I am looking for the biaxial strain in the (10-10) plane at which the volume per atom of LiCo6P4 (P-6m2) comes to 11.4 Å³ (within 0.1 Å³), using PET-OMAD-S in UPET. I have set up calculations at 0, +1.5, +3 and +4.5 % only. Settings between these values are not possible.

My first calculation was at +1.5 %. The result is 11.0 Å³.

The value so far was too low. Since stretching a crystal usually gives it more volume, I moved to +3 %, on the side this points to, and obtained 11.2 Å³.

A straight line through the last two runs reaches the target at about +4.5 %. The nearest available setting is +4.5 %, which gives 11.4 Å³.

That is close enough to the target of 11.4 Å³, and the search ends here.